Which of the crystals that contain zinc has the wanted band gap

Target: band gap equal to 5.94 eV within 0.20 eV, among 14 crystals that contain zinc. Method HSE06@PBE, code GPAW 26.7.0, one candidate per run. The structures had been relaxed with PBE beforehand. For guidance, the known mean atomic mass of every candidate is listed below.

| candidate | mean atomic mass (u) |
|---|---|
| ZnGeSn2O4 (Cm) | 54.9 |
| ZnCd2PbSe4 (P3m1) | 101.7 |
| Zn4Cd4TeSeS6 (Fmm2) | 69.4 |
| ZnCd3Te2Se2 (Cmm2) | 102.0 |
| ZnGeCl6 (R-3) | 43.8 |
| Sr2ZnB2O6 (C2/m) | 32.6 |
| ZnSnO3 (R-3) | 46.4 |
| Zn3CdF8 (Pm-3m) | 38.4 |
| Sr4MgZnB4O12 (C2/m) | 30.7 |
| ZnCd3Te2S2 (Pm) | 90.2 |
| MgZnS2 (R-3m) | 38.5 |
| Mg3Zn4CdSe8 (Pm) | 67.4 |
| ZnGeO2 (Cmc2_1) | 42.5 |
| CaZnCd2O4 (Cm) | 49.3 |

Earlier results for crystals that contain zinc show that those with a higher mean atomic mass mostly have a smaller band gap. That guides the choice here.

First candidate: ZnSnO3, with a band gap of 3.00 eV. Below target, so the next candidate has a lower mean atomic mass: Sr2ZnB2O6 at 32.6 u. It gives 5.55 eV. Too low. Moving to a lower mean atomic mass, I ran Sr4MgZnB4O12 (mean atomic mass 30.7 u) and got 5.97 eV. This crystal meets the target within the tolerance. Total: three runs.